Tuning the strain normal to the plane of YSc3AlN5 (Cm) by biaxial strain in the (010) plane

The strain normal to the plane of YSc3AlN5 (Cm) should reach 0.659 % within 0.070 %. The biaxial strain in the (010) plane is varied to find the point. Method: PBEsol, program: VASP. The available settings are -1, -0.5, +0.5 and +1 %. No others can be run.

Starting point: -0.5 %. Result: 0.331 %. The result is too low. From physics, a crystal that is stretched in a plane usually gets thinner across it. That points to -1 % as the next setting. -1 % gives 0.657 %. The value is within the tolerance. The target was 0.659 %. Runs made: two runs.